Among crystals of space group Imm2, one crystal with the wanted minimum direct gap

The aim is to find, among 12 crystals of space group Imm2, one with a minimum direct gap of 0.722 eV within 0.090 eV. Candidates are calculated one at a time with PBEsol in FLEUR MaX-R8.1. Before these calculations, the structures were relaxed with PBE, which is not the method used here.

Known values of the mean atomic mass for the candidates are as follows.

| candidate | mean atomic mass (u) |
|---|---|
| AlGaInN3 | 42.3 |
| B3SbAs2 | 50.7 |
| YAlGaN3 | 37.9 |
| Al3AsP2 | 36.3 |
| BaCaZr2O6 | 45.6 |
| AlGa2As2P | 57.9 |
| AlIn4P5 | 64.1 |
| HfAl2PbO6 | 53.6 |
| AlB2N3 | 15.1 |
| ZrTi2SnO8 | 36.1 |
| AlGaInP3 | 50.7 |
| MgPb2SeS2 | 97.0 |

Among crystals of space group Imm2, a higher mean atomic mass has in earlier results mostly gone with a smaller minimum direct gap. The search makes use of this. First, B3SbAs2 is calculated, giving 1.315 eV. The value lies above the target. The next candidate has a higher mean atomic mass: AlIn4P5, at 64.1 u, which gives 0.757 eV. With the target at 0.722 eV, this result is close enough, and the search concludes with this crystal.